We want the biaxial strain in the (001) plane at which YScSi2O7 (C2) has an in-plane stress of −2.14 GPa, to within 0.20 GPa. To find it we run PBE in VASP 6.6.1 at several settings. Runs are possible only at -1, -0.5, +0.5 and +1 %.

At +0.5 % the result is 1.08 GPa. The value so far is too high. Since more stretching needs more tensile stress, the next setting to try is −0.5 %, which gives −1.09 GPa.

The linear estimate from the two latest results is about −0.98 %. At −1 %, the nearest available setting, the result is −2.21 GPa. That is close enough to −2.14 GPa to count, so the search ends after three runs.